### Searching films with (010) faces for a target electron affinity

The task is to find, among 12 films with (010) faces, a crystal whose electron affinity is 3.7 eV within 0.1 eV. Each candidate is calculated in turn with HSE06@PBE, using GPAW 26.7.0. The geometries are those obtained by relaxing each crystal with r2SCAN. Previous calculations supply the band gap for all candidates. They are collected in the following table.

```
candidate       crystal structure    film  band gap (eV)
LiBO2(010)                 P2_1/c   6.6 Å            6.8
ZnCdSe2(010)               Pmc2_1  21.6 Å            1.9
TlBS3(010)                 P2_1/c   5.9 Å            3.1
Al2GaAs3(010)                Imm2  12.2 Å            1.7
InAgS2(010)                Pna2_1   4.1 Å            3.0
ZnCdHgTe3(010)               Imm2   9.0 Å            1.8
ZrSiGe2O8(010)               Cmmm   9.6 Å            3.8
Ag2S(010)                    Cmcm   3.5 Å            3.4
YNbO4(010)                   Imm2   9.9 Å            5.2
Y2Si2O7(010)               P2_1/c  10.8 Å            5.8
K4HfCS6(010)                 Imm2  11.3 Å            2.8
TaTlS3(010)                  Pnma   3.5 Å            2.4
```

Earlier results for films with (010) faces show that those with a larger band gap mostly have a smaller electron affinity. This guides the choice of the next candidate.

The calculation for Al2GaAs3(010), the first candidate, gives 3.9 eV.

Too high, so we move to a larger band gap. For ZnCdHgTe3(010), with 1.8 eV, the result is 3.7 eV.

This is the crystal sought. It was found after two runs.